# Search over thickness of a film with (001) faces for a set density of states near the Fermi level in TiAl (C2/m)

This brief seeks the thickness of a film with (001) faces that brings the density of states near the Fermi level of TiAl (C2/m) to 1.46 states/eV per atom within 0.03 states/eV per atom, using PBEsol in Quantum ESPRESSO 7.5. The choice of setting is confined to 4.3, 8.6, 13 and 17.3 Å.

The first run, at 13 Å, gives 0.87 states/eV per atom. Too low, but a single run cannot show which way to go. A second run at 17.3 Å gives 0.82 states/eV per atom. Since the step went the wrong way, 8.6 Å is tried next. It gives 0.93 states/eV per atom. The direction is right, the step too small. A run further on, at 4.3 Å, yields 1.45 states/eV per atom. The result is close enough to the target, and no further runs are needed.